The aim was to identify, among 10 crystals of space group Cm, a crystal whose band gap equals 3.011 eV to within 0.060 eV. Calculations at the WC level were run with FLEUR for one candidate at a time. The calculations were based on structures relaxed in advance with r2SCAN.

Known values of the mean atomic mass for the candidates are listed as follows.

| candidate | mean atomic mass (u) |
|---|---|
| Cd2SeS | 84.0 |
| TaNb4VC2N4 | 57.0 |
| Zn4TeSeS2 | 66.5 |
| MgZrO3 | 32.7 |
| TaNb2VC2 | 73.6 |
| Co2NiRhRu | 76.1 |
| Zn2SeS | 60.4 |
| CrW2MoC4 | 70.5 |
| Hg2SeS | 128.1 |
| Sc3Al2InN6 | 32.3 |

Among crystals of space group Cm, a higher mean atomic mass has mostly been found together with a smaller band gap in earlier results. The choice of the next candidate is guided by this. The search was started with Hg2SeS. Its band gap was found to be 0.000 eV. The value falls short of the target. Accordingly, MgZrO3, whose mean atomic mass is lower at 32.7 u, was calculated next and yielded 2.978 eV. This crystal meets the tolerance and is recorded as the result of the search, which required two runs.